**Screening sheets that contain cadmium for a target ionisation energy**

Which of 11 sheets that contain cadmium has an ionisation energy of 6.40 eV, to within 0.10 eV? I answer it with rev-vdW-DF2 in VASP 6.6.1, one candidate after another.

The table below lists the band gap of each candidate from earlier calculations.

| candidate | form | band gap (eV) |
|---|---|---|
| Zn3CdCl8 | single layer | 4.182 |
| ZnCdH4O4 | 2 layers | 1.969 |
| CdCoCl4 | 2 layers | 0.370 |
| CdPbBr4 | 2 layers | 2.678 |
| CdI2 | 4 layers | 2.224 |
| CdCl2 | 2 layers | 3.613 |
| CdSnCl4 | single layer | 2.986 |
| CdPSe3 | 2 layers | 1.164 |
| CdSnP2S6 | single layer | 1.935 |
| CdH2O2 | single layer | 2.125 |
| CdPTe3 | single layer | 0.712 |

For sheets that contain cadmium, earlier results show the band gap and the ionisation energy mostly rising together. I use this to pick the next candidate. CdCl2 goes first, at 8.12 eV. The value is too high. Next is ZnCdH4O4, with a smaller band gap of 1.969 eV, and it gives 4.27 eV. A straight line through the last two results puts the target at a band gap of about 2.879 eV. Of the crystals left, CdSnCl4 comes nearest (2.986 eV), and it gives 6.95 eV. From the last two results, a straight line gives about 2.777 eV for the band gap. I take CdPbBr4 (2.678 eV), the nearest candidate left, and get 6.93 eV. Since the result lies above the target, I pick CdI2, whose band gap is smaller at 2.224 eV. It gives 6.42 eV. This meets the target 6.40 eV within the tolerance, and the search ends with this crystal.